## Finding the biaxial strain in the (0001) plane that gives ZnO (wurtzite) a chosen mean nearest-neighbour distance

At which biaxial strain in the (0001) plane does the mean nearest-neighbour distance of ZnO (wurtzite) reach 1.974 Å, to within 0.001 Å? Calculations with PBEsol in VASP are used to find out. A run may be requested at -1, -0.5, 0, +0.5 and +1 %, but not at any other setting.

The search starts at −1 %. The result there is 1.967 Å. So far the result is too low. Given that stretching a crystal usually moves its atoms apart, the setting on the side indicated is −0.5 %, and it yields 1.970 Å.

From the last two runs, a linear estimate places the target near +0.17 %. The run at 0 %, the nearest available, yields 1.973 Å. The result falls within the tolerance, so no further runs are needed. In all, three runs were made.